**Tuning the density of GaAlN2 (P-4m2) through the biaxial strain in the (001) plane**

The aim of this part of the work was to locate the biaxial strain in the (001) plane for which the density of GaAlN2 (P-4m2) equals 4.694 g/cm³ within a tolerance of 0.006 g/cm³. The calculations were carried out with PBEsol in VASP. Since runs are possible only at 0, +0.8, +1.6 and +2.4 %, the answer is restricted to these values.

Starting at 0 %, we obtain 4.744 g/cm³. It is known that stretching a crystal usually lowers its density. As the current result was too high, this pointed to +0.8 % as the next setting, and the run there gave 4.711 g/cm³. The last step moved the value in the right direction but not far enough, so we continued to +1.6 %, which gives 4.681 g/cm³. Between the neighbouring settings +0.8 % and +1.6 % the result passes the target of 4.694 g/cm³, yet neither setting gives a value within the tolerance, so the search concluded without a match. The nearer result belongs to +1.6 % (4.681 g/cm³), and interpolating linearly suggests the target would be met at about +1.25 %.

For completeness, every run discussed in this section is collected in the following table, arranged in the order in which it was carried out.

```
strain (%)  density (g/cm³)
0                     4.744
0.8                   4.711
1.6                   4.681
```